Calculations with PET-OMAD-S in UPET 0.3.1 show at which strain along [001] under uniaxial stress the uniaxial stress of HfO2 (P4_2/nmc) comes to -5.68 GPa, within 0.60 GPa. The calculations can be done at -2, -1, +1 and +2 % only.

A first run at +1 % gives 2.71 GPa.
A value that is too high calls for a change of setting. Since more stretching needs more tensile stress, the change went toward -1 %. This gave -2.92 GPa.
By a linear estimate from the last two runs, the target lies near -2.0 %. The closest setting is -2 %. Its result is -6.10 GPa.
This meets the target of -5.68 GPa within the tolerance. The search ends after three runs.